Finding a crystal of the required maximum zone-centre phonon frequency without LO shift among crystals of space group Fm-3m that contain oxygen

This search goes through 13 crystals of space group Fm-3m that contain oxygen one at a time, calculating the maximum zone-centre phonon frequency without LO shift with LDA in the unnamed code, until one reaches 761.83 cm⁻¹ within 10.00 cm⁻¹. Earlier calculations give the following values of volume per atom for the candidates.

```
candidate  volume per atom (Å³)
Ba2YNbO6                  14.50
Y2MnRuO6                  10.69
La2CoRuO6                 11.26
BaSrNb2O6                 12.94
La2MnCoO6                 10.60
La2RuSbO6                 12.77
Zn6WO8                    10.43
YNbCd2O6                  13.57
BaSrHf2O6                 13.74
Zn6SnO8                   10.24
Gd2MnRuO6                 10.80
La2TiMnO6                 10.99
YNbPb2O6                  14.10
```

Earlier results for crystals of space group Fm-3m that contain oxygen show that those with a larger volume per atom mostly have a higher maximum zone-centre phonon frequency without LO shift, which guides the choice here.

1. The first candidate is La2CoRuO6, and its maximum zone-centre phonon frequency without LO shift comes out as 674.47 cm⁻¹.
2. Since that is too low, La2RuSbO6 is run next for its larger volume per atom (12.77 Å³). It gives 692.00 cm⁻¹.
3. As the result is below the target, the next candidate should have a larger volume per atom. BaSrHf2O6, at 13.74 Å³, comes out at 863.06 cm⁻¹.
4. A straight line through the last two results puts the target at a volume per atom of about 13.17 Å³. Of those left, BaSrNb2O6 (12.94 Å³) is nearest, and it gives 765.09 cm⁻¹.

BaSrNb2O6 meets the target with 765.09 cm⁻¹, after four runs in all.